This search targets a mean nearest-neighbour distance of 2.5629 Å (within 0.0010 Å) for WSe2 (single layer) by varying the biaxial strain in its plane. All runs use PBE in VASP. Only the settings -1, 0, +1 and +2 % could be computed, so the answer has to be chosen from among them.

The initial run at 0 % gives a value of 2.5497 Å. At this point my result was too low. It is known that stretching a crystal usually moves its atoms apart, so the next setting I chose was +2 %, and it yielded 2.5632 Å.

This matches the target of 2.5629 Å within the tolerance, so I stopped the search after two runs. Interpolated between the runs, the exact value of 2.5629 Å lies at about +1.96 %.